For Cd4Te2SeS (Pmm2), we look for the share of Cd replaced by Zn giving a density of 5.173 g/cm³, accepting results within 0.010 g/cm³. The calculations use PBE in VASP. No intermediate settings are available, as runs are limited to 0, 25, 50, 75 and 100 %.

A first calculation at 25 % returns 5.277 g/cm³.

The value is above the target. With only one point, the direction is not yet known, so the next run is at 50 %, giving 5.241 g/cm³.

The last two runs, joined by a straight line, point to about 97 %. Running at the nearest available setting, 100 %, gives 5.100 g/cm³.

A linear estimate from the last two results puts the target at roughly 74 %, so the next run is at 75 %. It gives 5.176 g/cm³.

As this falls within the tolerance, the search is complete after four runs.